**Finding the share of Ge replaced by Si that gives Co3NiGe2 (Pm) a target lattice parameter c**

We look for the share of Ge replaced by Si at which Co3NiGe2 (Pm) has a lattice parameter c of 7.0978 Å, within 0.0090 Å, and run r2SCAN calculations in VASP to find it. A run is possible at 0, 25, 50, 75 and 100 %, and at no setting in between or beyond.

Starting at 100 %, the calculation gives 7.0089 Å.

The search opens at the extreme setting, and the result falls short of the target. Settings on one side are all that is left, and the next run, at 75 %, yields 7.0537 Å.

A straight line through the last two runs reaches the target at about 50 %. The nearest available setting is 50 %, which gives 7.1017 Å.

The target, 7.0978 Å, is reached within the tolerance, and the search stops.